We look for the biaxial strain in the (001) plane that brings the band gap of BaHf2PbO6 (P4/mmm) to 3.58 eV (tolerance 0.01 eV), calculating with PBE in GPAW 26.7.0. Before the calculations, each structure was relaxed with LDA. Keep in mind that runs are restricted to -3, -2, -1 and 0 %.

At 0 %, the result is 3.61 eV. We started at the end of the range, and the result came out too high. That leaves settings on one side only. Next is -1 %, which gives 3.58 eV. Close enough to the target of 3.58 eV. The search ends after two runs.